Which pressure gives SiGe (P-6m2) the change in volume per atom I want

The question here is which pressure gives SiGe (P-6m2) a change in volume per atom of -1.58 %, within 0.08 %. I calculated it with SCAN in VASP. Runs are possible at 0.5, 1, 1.5 and 2 GPa and at no other settings.

At 1 GPa the result is -1.13 %. The result is too high. I made a second run at 1.5 GPa to find the direction, and it gives -1.60 %. This meets the target of -1.58 % within the tolerance, and I stopped after two runs. An interpolation between the runs puts exactly -1.58 % at about 1.479 GPa.